# Finding a target elastic constant C44 among crystals that contain mercury

It is to be determined which of 11 crystals that contain mercury reaches an elastic constant C44 of 9.5 GPa, with a tolerance of 0.7 GPa. The calculations are run one candidate at a time in Quantum ESPRESSO 7.5, with PBE. From earlier calculations, the following values of formation energy are available for the candidates:

| candidate | formation energy (eV/atom) |
|---|---|
| BaHg (CsCl type) | -0.54 |
| Be3HgS4 (P3m1) | -0.72 |
| Zn2CdHgS4 (P3m1) | -0.58 |
| CsHgCl3 (cubic perovskite) | -1.20 |
| LiHg (CsCl type) | -0.38 |
| HgSiPN (P3m1) | 0.16 |
| MgZn2HgS4 (P3m1) | -0.78 |
| ZnCdHgS3 (P3m1) | -0.52 |
| MgHgO2 (P3m1) | -1.34 |
| CaHg (CsCl type) | -0.57 |
| LiHgO (P4/mmm) | -0.86 |

Among crystals that contain mercury, a higher formation energy has mostly been found together with a higher elastic constant C44 in earlier results. The choice of the next candidate was guided by this.

The search is started with MgZn2HgS4. Its elastic constant C44 is found to be 18.5 GPa. The result is above the target. CsHgCl3, whose formation energy is lower (-1.20 eV/atom), is calculated next, and 9.1 GPa is obtained. This crystal is therefore the one that was sought, and the search ends after two runs.